At which biaxial strain in the (001) plane does the in-plane stress of SnPbO2 (P4/nmm) reach 1.08 GPa, to within 0.20 GPa? We answer this with PBE+D3(BJ) calculations in SIESTA. We can run the calculations at -1.6, -0.8, +0.8 and +1.6 %, and at no other settings.

The search begins with a run at -0.8 %, which gives -1.00 GPa.

Because more stretching needs more tensile stress, a value that is too low calls for +1.6 % next. This run gives 1.83 GPa.

A straight line through the last two runs reaches the target at about +0.96 %. The nearest available setting is +0.8 %, which gives 0.94 GPa.

That is close enough to the target of 1.08 GPa, and the search stops.